# Searching among bismuth-doped crystals for a crystal with a chosen change in volume per atom

Calculations at the r2SCAN level in VASP 6.6.1 are used here to find, one by one, which of 9 bismuth-doped crystals has a change in volume per atom of 0.9 %, within 0.2 %.

Earlier calculations already provide distance to the site's neighbours for all candidates, summarised in this table.

```
candidate  crystal structure                      defect  mean distance to neighbours (Å)
ZrGeO4                Pmn2_1  Bi-doped, cell of 24 atoms                            2.194
HgSe             zinc blende  Bi-doped, cell of 32 atoms                            2.796
SiGe4Sn                 P3m1  Bi-doped, cell of 24 atoms                            2.780
PtSn               NiAs type  Bi-doped, cell of 32 atoms                            2.828
ZrAg5Sn2                Pmm2  Bi-doped, cell of 32 atoms                            3.128
NaAlTeS                 Pmm2  Bi-doped, cell of 32 atoms                            2.690
SiGe3O8                 Pmmm  Bi-doped, cell of 36 atoms                            2.093
ZrTi2N3                P-3m1  Bi-doped, cell of 24 atoms                            2.368
Mg2TiSiO6                 R3  Bi-doped, cell of 40 atoms                            2.185
```

Guiding the choice is a rule from earlier results for bismuth-doped crystals: as distance to the site's neighbours rises, change in volume per atom mostly falls.

A first calculation on Bi-doped ZrTi2N3 yields 3.3 %. Since the result is above the target, Bi-doped HgSe is chosen next for its larger distance to the site's neighbours of 2.796 Å. Its result is 1.6 %. Since the result is too high, Bi-doped PtSn is chosen next for its larger distance to the site's neighbours of 2.828 Å, and it gives 0.8 %. The search is complete after three runs, since this crystal meets the target.